### Searching crystals of three elements for a target minimum optical phonon frequency

This page follows a search among 14 crystals of three elements for a minimum optical phonon frequency of 112.43 cm⁻¹, within 7.00 cm⁻¹. Each candidate gets its own PBEsol calculation in Quantum ESPRESSO. Earlier calculations give the bulk modulus for every candidate, as the following table shows.

\begin{tabular}{lr}
\hline
candidate & bulk modulus (GPa) \\
\hline
CaPd2Ge2 (I4/mmm) & 100.1 \\
YAlN2 (P3m1) & 138.2 \\
Si2SnC (Fmm2) & 99.5 \\
InB3Sb4 (P-43m) & 79.3 \\
GeSnS2 (Cm) & 49.3 \\
TaAlC2 (R-3m) & 261.4 \\
Al2NiRu (Heusler) & 196.5 \\
NbFeSb (half-Heusler) & 184.3 \\
Si3SnC4 (P-43m) & 197.0 \\
In3BP4 (P-43m) & 81.7 \\
LiSbTe2 (R-3m) & 35.2 \\
MgHgO2 (P3m1) & 99.7 \\
BaAuSb (P6\_3/mmc) & 51.9 \\
HfSi3C4 (Amm2) & 190.5 \\
\hline
\end{tabular}

For crystals of three elements, earlier results link a higher bulk modulus to a higher minimum optical phonon frequency in most cases, and we pick candidates accordingly. For Al2NiRu, the first candidate, we get 209.45 cm⁻¹. Since the value is too high, we try Si2SnC, which has a lower bulk modulus (99.5 GPa). It gives 133.67 cm⁻¹. A straight line through the last two results puts the target at a bulk modulus of about 72.3 GPa. Of the crystals left, InB3Sb4 comes nearest, with 79.3 GPa. It gives 66.86 cm⁻¹. The value falls short, and In3BP4 (bulk modulus 81.7 GPa, which is higher) comes next, giving 69.79 cm⁻¹. We close the search with four runs done and no hit. The wanted crystal should have a bulk modulus between 81.7 GPa and 99.5 GPa, according to the results and the search rule, but the list of untried candidates holds none in that range. The closest value belongs to Si2SnC, at 133.67 cm⁻¹.